The task is to find the biaxial strain in the (0001) plane at which ZnGeN2 (R-3m) has a density of 7.00 g/cm³, to within 0.03 g/cm³. The calculations use PBEsol in Quantum ESPRESSO 7.5. Keep in mind that runs are possible only at -2.4, -1.2, 0, +1.2 and +2.4 %.

We start at 0 % and obtain 7.27 g/cm³.

So far the result is too high. We know that stretching a crystal usually lowers its density, and this tells us which side to move to. The next setting is +2.4 %, and it gives 7.01 g/cm³.

This matches the target of 7.00 g/cm³ within the tolerance, so the search stops after two runs.